## Adjusting the thickness of a film with (110) faces to obtain a given mean nearest-neighbour distance in LaSe (rock salt)

To find the thickness of a film with (110) faces for which the mean nearest-neighbour distance of LaSe (rock salt) is 2.945 Å (within 0.001 Å), I ran a series of PBEsol calculations in Quantum ESPRESSO. Only 6.4, 8.5, 10.6 and 12.8 Å can be used as settings.

I started at 10.6 Å, which gives 2.953 Å. This is above the target, and a single run does not show which way to go, so I made a second run at 12.8 Å. It gives 2.959 Å. The change went the wrong way. Turning to the other side, at 8.5 Å, gives 2.945 Å. That is close enough to the target of 2.945 Å, and no further runs were needed.